## Screening crystals of three elements for a crystal with a given electronic permittivity

We want to find, among 13 crystals of three elements, one whose electronic permittivity is 5.21 to within 0.20. Each candidate is calculated in turn with PBEsol in the unnamed code. The table below lists the band gap of each candidate, taken from earlier calculations.

\begin{tabular}{lrr}
\hline
candidate & structure & band gap (eV) \\
\hline
Lu3NbO7 & Pnma & 2.85 \\
Si3Ge3N8 & P-6 & 3.15 \\
HfSn3O8 & P2 & 2.24 \\
BaGa2O4 & P6\_322 & 3.09 \\
HfCdO3 & R-3 & 2.95 \\
Ge5SnN8 & Pm & 1.53 \\
In4SeS3 & Pm & 0.67 \\
HfSn3O8 & P-42m & 1.75 \\
KClO3 & P2\_1/m & 5.39 \\
HfSiO4 & P-6m2 & 4.87 \\
Si2SnN4 & Pm & 2.05 \\
ScBN2 & P3m1 & 1.53 \\
YClO & P4/nmm & 4.86 \\
\hline
\end{tabular}

Earlier results for crystals of three elements show that those with a larger band gap mostly have a lower electronic permittivity. This guides the choice of the next candidate.

The first candidate is Lu3NbO7, and its electronic permittivity comes out as 4.97.

Since the result is too low, we move to HfSn3O8 (P2), whose band gap of 2.24 eV is smaller. Its result is 4.72.

Against expectation, HfSn3O8 (P2) moved away from the target, a reminder that the band gap is only a rough guide. Since the result is too low, we move to Si2SnN4, whose band gap of 2.05 eV is smaller. Its result is 5.25.

The result agrees with 5.21 within the tolerance, so this is the crystal that was sought.